## On the biaxial strain in the (100) plane at which Si3GeO8 (C2/m) attains a set minimum direct gap

The search concerns Si3GeO8 (C2/m): which biaxial strain in the (100) plane gives a minimum direct gap of 5.713 eV, within 0.020 eV? It is carried out with HSE06@PBE in GPAW 26.7.0. The crystal structures had been relaxed with a different method, PBEsol, before these calculations. Runs can be performed at the following settings only: -1, -0.5, 0, +0.5 and +1 %.

At 0 %, the first result is 5.918 eV.

Too high. Since one run does not show which way to go, +0.5 % is tried next and gives 5.814 eV.

The last two runs, joined by a straight line, point to about +0.99 %. At +1 %, the nearest available, 5.711 eV is obtained.

With this, the target of 5.713 eV is matched within the tolerance. The search ends here.